Identifying a crystal with a specified formation energy among crystals that contain indium

The aim is to find which of 11 crystals that contain indium has a formation energy of -1.242 eV/atom, within 0.080 eV/atom. The formation energy is calculated for one candidate at a time with PBE in CP2K. For each candidate, the volume per atom is already known from earlier calculations and is shown in the table.

```
candidate    structure  volume per atom (Å³)
YAl3InN5          Imm2                  10.7
Al4In3As3P4        R3m                  24.4
AlInO3             R32                  11.0
Al4GaIn2Sb7       Imm2                  32.0
YV2InO8            I-4                  11.8
Al3In2SbAs4         Cm                  27.2
GaInSbAs        P222_1                  30.1
InAgS2            R-3m                  20.5
In5AsP3N            Cm                  24.8
TaInO4          Cmc2_1                  13.3
InCuO             Cmme                  19.1
```

Among crystals that contain indium, a larger volume per atom has mostly gone together with a higher formation energy in earlier results, and the choice was made accordingly.

The search begins with Al3In2SbAs4, which gives -0.337 eV/atom. The value exceeds the target. Next is InCuO, whose volume per atom is smaller, at 19.1 Å³. The result is -0.453 eV/atom. The value is above the target, and YV2InO8, with a smaller volume per atom of 11.8 Å³, is tried next. It gives -2.476 eV/atom. Because the result is too low, TaInO4 is calculated next, as its volume per atom of 13.3 Å³ is larger. It gives -2.268 eV/atom. Based on the results and the rule used to guide the search, the crystal sought should have a volume per atom between 13.3 Å³ and 19.1 Å³. None of the remaining candidates falls within these limits, so the search was stopped. The nearest value came from InCuO (-0.453 eV/atom).